Searching crystals of space group P3m1 for a chosen effective electron mass

We ask which of 14 crystals of space group P3m1 has an effective electron mass of 0.36 mₑ, within 0.04 mₑ. The effective electron mass is calculated with PBE in CP2K, one candidate at a time. Structural relaxation had been carried out beforehand with PBEsol, and these structures were used without change. The band gap of every candidate is already known from earlier calculations and is collected below.

| candidate | band gap (eV) |
|---|---|
| Zn6Te5Se | 0.73 |
| LaLu3O6 | 3.95 |
| Cd6Te5Se | 0.48 |
| Mg3Cd4HgSe4S4 | 1.24 |
| ZnCdHgS3 | 0.57 |
| HfSi2SnO8 | 2.96 |
| Y3Sc2InN6 | 0.48 |
| LaYO3 | 4.06 |
| Al3GaB2N6 | 3.59 |
| Y4AlGaAs6 | 0.56 |
| TiSi2SnO8 | 3.49 |
| TiSiSn2O8 | 2.91 |
| LaY3O6 | 4.07 |
| AlGaIn6N8 | 0.37 |

For crystals of space group P3m1, earlier results indicate that the effective electron mass is mostly larger where the band gap is larger. This relation helps in choosing which candidate to try.

For LaY3O6, the first candidate, the calculated effective electron mass is 0.87 mₑ. Since the value is too high, we move to a crystal with a smaller band gap, namely TiSiSn2O8 at 2.91 eV. Its result is 0.68 mₑ. From a linear estimate based on the last two results, the target should lie at a band gap near 0.96 eV. The nearest remaining candidate, Zn6Te5Se at 0.73 eV, gives 0.12 mₑ. Drawing a straight line through the two most recent results, the target corresponds to a band gap of roughly 1.66 eV. Of the candidates left, Mg3Cd4HgSe4S4 (1.24 eV) is nearest, and its result is 0.14 mₑ. The search can be summarised briefly. Its guiding rule and the values found so far indicate a band gap between 1.24 eV and 2.91 eV for the wanted crystal. No candidate left to try has a value in that window, and so the search concludes without a result. Across the four runs, the value nearest the mark was 0.14 mₑ, obtained for Mg3Cd4HgSe4S4.